For Cd2CuO3 (Immm), we search for the biaxial strain in the (100) plane at which the density equals 7.66 g/cm³ within 0.01 g/cm³. All runs use PBEsol in VASP 6.6.1. Runs are possible at -0.5, 0, +0.5 and +1 %, and at no other setting.

The search begins at 0 %, which gives 7.75 g/cm³.

We know that stretching a crystal usually lowers its density. With the current value too high, this points to +1 %, which yields 7.66 g/cm³.

We accept this result, since it falls within the tolerance around the target 7.66 g/cm³. The search ends after two runs.